### Crystals of space group P2/m with a desired maximum atomic spin moment

rVV10 calculations in the unnamed plane-wave code, one candidate at a time, are used to find which of 10 crystals of space group P2/m reaches a maximum atomic spin moment of 2.374 μB within 0.100 μB. Earlier calculations give the density of states near the Fermi level of each candidate:

```
candidate   DOS within 0.2 eV of the Fermi level (states/eV per atom)
HfMoTe2Se2                                                      0.596
TiVTe4                                                          0.584
IrMoSe4                                                         0.703
CrCuBr4                                                         0.466
VSnAs2Cl2                                                       0.559
ZrMoSe4                                                         0.613
FePtH4O4                                                        0.273
CrPtS4                                                          0.461
VPtTe4                                                          0.616
PtMoSe4                                                         0.637
```

For crystals of space group P2/m, earlier results link a higher density of states near the Fermi level mostly to a smaller maximum atomic spin moment. This guides the selection.

For IrMoSe4, the first candidate, the maximum atomic spin moment is 1.054 μB. Since the value lies below the target, we turn to VSnAs2Cl2, whose density of states near the Fermi level is lower at 0.559 states/eV per atom. It gives 0.829 μB. The step to VSnAs2Cl2 went the wrong way, showing that the density of states near the Fermi level is not all that counts. We continue. Since the value lies below the target, we turn to CrPtS4, whose density of states near the Fermi level is lower at 0.461 states/eV per atom. It gives 2.353 μB. The search stops here: this is the crystal sought.